**Pressure as a control parameter for the density of AlAs (zinc blende)**

For AlAs (zinc blende), the pressure is sought at which the density comes to 3.775 g/cm³, with a tolerance of 0.010 g/cm³. Each run is a MACE-MPA-0 calculation in MACE 0.3.16. Calculations are available only at 0, 2, 4 and 6 GPa.

At 0 GPa, the starting point, the value is 3.620 g/cm³. It is known that pressure raises the density. Given a result that is too low, the search continued with 2 GPa, which gave 3.701 g/cm³. A straight line through the last two runs reaches the target at about 3.8 GPa. The nearest available setting is 4 GPa, which gives 3.777 g/cm³. With this result inside the tolerance, the search is complete.